Which of 12 crystals that contain indium has a maximum zone-centre phonon frequency without LO shift of 467 cm⁻¹, within 20 cm⁻¹? The maximum zone-centre phonon frequency without LO shift is calculated for one candidate at a time with PBE in VASP.

Earlier calculations give the bulk modulus of each candidate, as listed below.

| candidate | structure | bulk modulus (GPa) |
|---|---|---|
| In3AsPN | Cm | 67.5 |
| In3SbP2 | P3m1 | 48.7 |
| In4SbP3 | P-43m | 51.3 |
| AlIn2SbP2 | I-4m2 | 56.0 |
| ScAlInN3 | P-3m1 | 197.7 |
| GaInBiAs | Pmm2 | 40.8 |
| Hf2In2O7 | C2/m | 108.5 |
| Ga3InSb2As2 | Amm2 | 48.2 |
| TiInO3 | cubic perovskite | 172.6 |
| MgZnIn4O8 | F-43m | 132.6 |
| In5Sb4As | I-4m2 | 38.5 |
| AlGa2In2As5 | R3m | 55.6 |

Earlier results for crystals that contain indium show that those with a higher bulk modulus mostly have a higher maximum zone-centre phonon frequency without LO shift. This guides the choice of the next candidate.

For the first candidate, MgZnIn4O8, the result is 560 cm⁻¹. Since the value is too high, the search turns to a lower bulk modulus, choosing Hf2In2O7 (108.5 GPa). It gives 888 cm⁻¹. The result for Hf2In2O7 moved away from the target, against the rule of thumb, so the bulk modulus is not all that counts. The search continues. To bring the value down, a crystal with a lower bulk modulus is chosen: In5Sb4As, at 38.5 GPa. It gives 186 cm⁻¹. Joining the last two results with a straight line points to a bulk modulus of roughly 66.5 GPa. Of those left, In3AsPN, at 67.5 GPa, is nearest. It gives 476 cm⁻¹. This is the crystal the search was looking for, found after four runs.